At which strain along the line at right angles to a shortest lattice vector under uniaxial stress does the minimum optical phonon frequency of ZrSe2 (single layer) come to 91.4 cm⁻¹, within 0.6 cm⁻¹? This is determined below with PBEsol in VASP. The settings considered here are restricted to 0, +1.5, +3 and +6 %.

An initial run is made at +3 % and results in 100.4 cm⁻¹. The result exceeds the target. A second run, at 0 %, is needed to establish the direction, and it gives 103.3 cm⁻¹. As the last step led away from the target, the setting is moved the other way, to +6 %, resulting in 91.8 cm⁻¹. With this value, the target of 91.4 cm⁻¹ is met within the tolerance, so the search was ended after three runs.